For TiO2 (Pbca), the question is which strain along [100] under uniaxial stress yields a mean nearest-neighbour distance of 1.8865 Å within 0.0004 Å. Calculations with r2SCAN, carried out in VASP 6.6.1, provide the answer. It should be kept in mind that the calculations were restricted to -0.75, 0, +0.75 and +1.5 %.

The first run, at +1.5 %, gives 1.8948 Å. The current value is too high, and the physics offers a clear guide here: stretching a crystal usually moves its atoms apart. Following this, the search turns to 0 %, where the value is 1.8890 Å.

Fitting a straight line to the last two results gives an estimate of about -0.65 %. The nearest available choice is -0.75 %, where the calculation returns 1.8866 Å. That result is close enough to the target, so no further runs are needed. In total the search took three runs.